Here it is shown how the share of Ge replaced by Si can be found at which the Young's modulus of Fe2GeSn (P-6m2) equals 162 GPa to within 1 GPa. Each run is a calculation with PET-OMat-S in UPET 0.3.1. The choice of settings is limited, since a run can be set up only at 0, 33.3, 66.7 and 100 %.

At 66.7 %, the first run gives 156 GPa. Here the result lies too low. To find out which way to go, a second run is needed, and it is made at 33.3 %. A value of 149 GPa is obtained. A linear estimate from the last two runs puts the target at about 95 %. Since the nearest setting that can be used is 100 %, the next run is made there. It gives 162 GPa. The required accuracy has been reached, and the search is finished with three runs.